### Crystals that contain aluminium screened by shear modulus

This search goes through 16 crystals that contain aluminium to find a shear modulus of 28 GPa, within 3 GPa. One candidate is calculated at a time, using PET-OMAD-S in UPET.

Known values of the formation energy, from earlier calculations, are listed for each candidate below.

```
candidate            formation energy (eV/atom)
AlGaSbP (Cm)                              -0.25
AlIn2N3 (P3m1)                            -0.41
Al3Ga6InSb2P12 (C2)                       -0.24
LiAl2Rh (Heusler)                         -0.70
HfNbAlC (P-3m1)                           -0.64
Al3PN2 (Cmc2_1)                           -1.06
TiTa2NbAl8 (Imm2)                         -0.32
Sc2AlN3 (I4/mmm)                          -1.75
AlIn2BSb2As2 (Amm2)                        0.09
Al2GaAs2P (Cm)                            -0.43
Al2Ga3InN6 (R3)                           -0.79
ScAl2 (cubic Laves)                       -0.49
HfAlAu2 (Heusler)                         -0.54
Al2CuIr (P4/mmm)                          -0.57
Al3Rh2Ru (P-3m1)                          -0.98
Al2AsP (Pmmm)                             -0.30
```

Previous results for crystals that contain aluminium suggest a link: a higher formation energy mostly comes with a lower shear modulus. The choice of candidates follows this.

The first candidate is Al3Rh2Ru. Its shear modulus comes out as 112 GPa. That is too high, so the next candidate has a higher formation energy: AlIn2BSb2As2, with 0.09 eV/atom. It gives 27 GPa. The result meets the target value 28 GPa. This crystal is the one sought, found after two runs.